# Matching a required minimum direct gap among crystals of four elements

A minimum direct gap of 1.9 eV, within 0.1 eV, is the target for a search among 10 crystals of four elements. The calculations use PBEsol in VASP, one candidate after another. The following table lists the mean nearest-neighbour distance for every candidate, taken from earlier calculations.

\begin{tabular}{lrr}
\hline
candidate & structure & mean nearest-neighbour distance (Å) \\
\hline
ScCuSO & R3m & 2.13 \\
Ge3PbTe2Se2 & C2/m & 2.85 \\
Na3CaYS4 & P-43m & 2.68 \\
Li2HfPbSe4 & Pmm2 & 2.69 \\
Al3GaInP5 & Imm2 & 2.39 \\
MgZn3SeS3 & Cm & 2.35 \\
Pb6TeSe2S3 & C2/m & 2.98 \\
ScAl2GaN4 & Cm & 1.92 \\
NaTlGeF6 & F-43m & 2.00 \\
Lu2TaNbO8 & P2 & 1.97 \\
\hline
\end{tabular}

Among crystals of four elements, a larger mean nearest-neighbour distance has mostly gone with a smaller minimum direct gap in earlier results, and the search uses this as a guide.

The calculation for Al3GaInP5 comes first and yields 1.3 eV. To raise the result, a crystal with a smaller mean nearest-neighbour distance is taken: MgZn3SeS3 (2.35 Å). Its result is 1.9 eV. This is the crystal that was looked for, and the search stops here.